For Pd (fcc), the question is at which biaxial strain in the plane normal to [001] the volume per atom reaches 15.43 Å³, within 0.03 Å³. Calculations with PBE in the unnamed code answer it one run at a time. The calculations can only be carried out at a fixed set of settings, namely -0.37, 0, +1.86 and +4.55 %.

A first calculation at +1.86 % yields 15.49 Å³. The value so far is too high. Since stretching a crystal usually gives it more volume, the next setting to try is -0.37 %, on the side this points to. It gives 15.32 Å³. One of the runs at -0.37 % and +1.86 % is above the target and the other below it. A run at 0 %, in between, gives 15.35 Å³. Here the search comes up empty. The results for 0 % and +1.86 % lie on either side of 15.43 Å³, and there is no setting between them to try. Neither is within the tolerance, though +1.86 % is the closer one, with 15.49 Å³. Joining the two results with a straight line gives an estimate of about +1.06 %.

A summary of all these runs, in the order in which they were made, is given in the table.

| strain (%) | volume per atom (Å³) |
|---|---|
| 1.86 | 15.49 |
| -0.37 | 15.32 |
| 0 | 15.35 |